This section traces a search for the biaxial strain in the (001) plane at which the volume per atom of Sr2NbWO6 (P4/m) equals 12.570 Å³, within 0.020 Å³, based on LDA calculations performed in VASP. No settings other than 0, +0.8, +1.6 and +2.4 % were considered in the runs.

Starting at +2.4 %, the result is 12.891 Å³. The current value is too high, and the physics offers a clear guide here: stretching a crystal usually gives it more volume. Following this, the search turns to +1.6 %, where the value is 12.733 Å³.

A straight line through the last two runs reaches the target at about +0.77 %. The nearest available setting is +0.8 %, which gives 12.582 Å³. That result is close enough to the target, so no further runs are needed. In total the search took three runs.